We wanted to find the biaxial strain in the (0001) plane at which Mn3Co3S8 (R-3m) had a volume per atom of 15.13 Å³, give or take 0.04 Å³. For that we ran MACE-MPA-0 in MACE 0.3.16. Only the settings -1.2, 0, +1.2 and +2.4 % are admissible for the calculations.

To begin with we ran at +1.2 %, and the result was 15.58 Å³.

At this point the value was too high. We knew that stretching a crystal usually gives it more volume, so we moved to 0 %, which gave 15.34 Å³.

We drew a straight line through the last two points, which hit the target near -1.0 %. We ran at -1.2 %, the closest setting we had, and got 15.12 Å³.

That landed within the tolerance, which ended the search.